Which of 14 films with (001) faces has a surface energy of 2.457 J/m², within 0.080 J/m²? I calculate the surface energy with PBE in GPAW 26.7.0, one candidate at a time. The table below lists the mean nearest-neighbour distance of each candidate, taken from earlier calculations.

| candidate | crystal structure | film | mean nearest-neighbour distance (Å) |
|---|---|---|---|
| Ti2NbN3(001) | I4/mmm | 19.4 Å | 2.11 |
| BaSn(001) | Cmcm | 7.1 Å | 3.30 |
| NaCl(001) | rock salt | 5.6 Å | 2.80 |
| Al3Ru2(001) | I4/mmm | 14.4 Å | 2.54 |
| HfSnO4(001) | P2/c | 7.9 Å | 2.06 |
| NiB(001) | Cmcm | 8.9 Å | 1.94 |
| CsGaS2(001) | C2/c | 8.3 Å | 2.58 |
| PbTe(001) | rock salt | 6.6 Å | 3.03 |
| Ti2MoSi6(001) | C222 | 6.5 Å | 2.57 |
| MnSi(001) | P2_13 | 4.5 Å | 2.36 |
| Ti2O3(001) | Pnma | 16.4 Å | 2.02 |
| BaSi(001) | Cmcm | 12.5 Å | 2.90 |
| KF(001) | rock salt | 8.1 Å | 2.69 |
| Ni2Cu3(001) | C2/m | 4.0 Å | 2.44 |

To pick candidates, I rely on what earlier results show for films with (001) faces: those with a larger mean nearest-neighbour distance mostly have a lower surface energy.

For Ti2O3(001), the first candidate, I get a surface energy of 1.759 J/m². Too low. The next candidate should have a smaller mean nearest-neighbour distance, so I pick NiB(001) (1.94 Å), which gives 2.483 J/m². So this crystal is the one I wanted, and I stop here.